The task is to identify, among 12 crystals of two elements, one with a degree of spin polarisation near the Fermi level of 48.6 % within 2.0 %. Calculations with SCAN in VASP are carried out for one candidate at a time. All calculations start from structures that had previously been relaxed with PBEsol. The table below gives the known mean atomic mass for every candidate.

```
candidate	structure	mean atomic mass (u)
CoRu	R-3m	80.00
CoCu	WC type	61.24
CoAg3	Pmm2	95.64
FeNi	R-3m	57.27
Fe7Pt	Cmmm	73.25
MnW	Cmm2	119.39
CoIr	P-3m1	125.58
FeAu	R-3m	126.41
VO2	rutile	27.65
Co4Ni3	I4/mmm	58.83
CoCu	CsCl type	61.24
FeNi	P4/mmm	57.27
```

The choice among the candidates draws on earlier results for crystals of two elements, in which those with a higher mean atomic mass mostly have a lower degree of spin polarisation near the Fermi level.

The search started from CoIr, for which the calculated degree of spin polarisation near the Fermi level is 5.0 %. As the value is too low, the search moved to a lower mean atomic mass, taking Fe7Pt (73.25 u). The outcome was 48.8 %. The result matches the target of 48.6 %, so this is the crystal that was looked for.